## Exercise: setting the ionisation energy of ZnS (wurtzite) by changing the thickness of a film with (11-20) faces

We want to know at which thickness of a film with (11-20) faces the ionisation energy of ZnS (wurtzite) comes to 6.325 eV, allowing 0.005 eV either way. LDA calculations in GPAW will tell us. All calculations start from structures relaxed beforehand with PBEsol. You can only run the calculation at the following settings: 5.7, 7.6, 9.5 and 11.3 Å.

The first run, at 7.6 Å, gives 6.405 eV. Too high so far. Since one run says nothing about the direction, we add a run at 11.3 Å. It gives 6.324 eV. The result is within the tolerance, and the search is finished after two runs.